Which pressure gives Mn2FeSnC (P4/mmm) a lattice parameter a of 3.8520 Å, within 0.0030 Å? Runs with PBE in GPAW are used to find it. Runs are available only at 0, 2, 4 and 8 GPa.

The search starts at 0 GPa. The result is 3.8829 Å. The last result was too high. The next setting was chosen on the side indicated by a known effect. That effect is that pressure usually shortens the lattice parameters. With 2 GPa, the value is 3.8676 Å. A straight line through the last two runs reaches the target at about 4.0 GPa. The nearest available setting is 4 GPa. It gives 3.8537 Å. This value lies close enough to the target of 3.8520 Å. The search is complete.